Target: minimum direct gap of 0.877 eV, within 0.100 eV, among 16 crystals of four elements. Method LDA, program SIESTA, one candidate per run. Relaxation of the structures had been done with r2SCAN in advance.

The mean atomic mass, already known, is listed for each candidate:

```
candidate            mean atomic mass (u)
Mg2GeSnO4 (Cm)                         38
SrHfAl2O6 (P4/mmm)                     42
AlGa3In2N6 (P3m1)                      46
Hf4NiPt3Ge4 (R3m)                     137
BaAl2B2O7 (R32)                        27
Hf2InPt2Sb (I-42d)                    164
Mg3HgSe2S2 (P3m1)                      62
Sr2HfPbO6 (Pmm2)                       66
ScAl3Ga4N8 (Pm)                        32
KScSn2O6 (Amm2)                        42
Ba3HfSn2O9 (P4/mmm)                    65
TiNbSbO6 (P-1)                         40
MgZn2Cd3O6 (P31m)                      49
Na2ZnSiO4 (C222_1)                     25
ScNbPb2O6 (P4/mmm)                     65
Ba2CaTi3O9 (P-3m1)                     40
```

In earlier results for crystals of four elements, the minimum direct gap is mostly smaller where the mean atomic mass is higher. This was taken as a guide for the search among crystals of four elements. Starting with SrHfAl2O6, a minimum direct gap of 2.682 eV is obtained. Since the result is too high, Sr2HfPbO6 follows, its mean atomic mass being higher at 66 u. It gives 1.097 eV. This is too high, so a crystal with a higher mean atomic mass is taken next: Hf4NiPt3Ge4, with 137 u. It gives 1.332 eV. Contrary to expectation, Hf4NiPt3Ge4 lies further from the target. So the mean atomic mass alone does not decide the outcome, and the search goes on. Since the result is too high, Hf2InPt2Sb follows, its mean atomic mass being higher at 164 u. It gives 0.886 eV. The crystal sought is therefore this one. No further candidates were examined.